## Finding the share of Sb replaced by As at which InSb (zinc blende) reaches a target volume per atom

Using PBEsol in VASP, I look for the share of Sb replaced by As at which InSb (zinc blende) reaches a volume per atom of 34.6 Å³, within 0.3 Å³. I can run calculations only at the following settings: 0, 25, 50, 75 and 100 %.

My first run is at 25 %. It gives 33.0 Å³.

The value is below the target. To find the direction, I run a second point at 50 %, which gives 31.4 Å³.

That moved away from the target. The next run is on the other side, at 0 %, and gives 34.7 Å³.

The value is close enough to 34.6 Å³, so I end the search after three runs.